# Determination of the biaxial strain in the (110) plane at which AlBP2 (P-4m2) attains a prescribed longitudinal speed of sound

Calculations with PBEsol, performed with Quantum ESPRESSO, are used to establish at which biaxial strain in the (110) plane the longitudinal speed of sound of AlBP2 (P-4m2) comes to 9.06 km/s within 0.01 km/s. The settings open to calculation are restricted to -2.25, -1.5, -0.75 and 0 %.

The search is begun at −0.75 %, where 9.08 km/s is obtained.
The value obtained is too high. To establish which way to go, a further run is carried out at −1.5 %, which yields 9.13 km/s.
This step proved to be in the wrong direction. The next calculation, on the opposite side at 0 %, gives 9.03 km/s.
Neither −0.75 % nor 0 % gives a result within the tolerance, even though these two neighbouring settings bracket the target of 9.06 km/s. The closer of the two is −0.75 %, with 9.08 km/s. By linear interpolation, the target would be met at about −0.45 %.